We look for the pressure that brings the lattice parameter a of NiAgAsCl (R3m) to 3.1712 Å (tolerance 0.0100 Å), calculating with PBEsol in Quantum ESPRESSO. Keep in mind that runs are restricted to 0, 5, 10 and 20 GPa.

At 10 GPa, the result is 3.0908 Å. The value so far is too low. Since pressure usually shortens the lattice parameters, the next setting to try is 5 GPa. It gives 3.1671 Å. This meets the target, and we stop.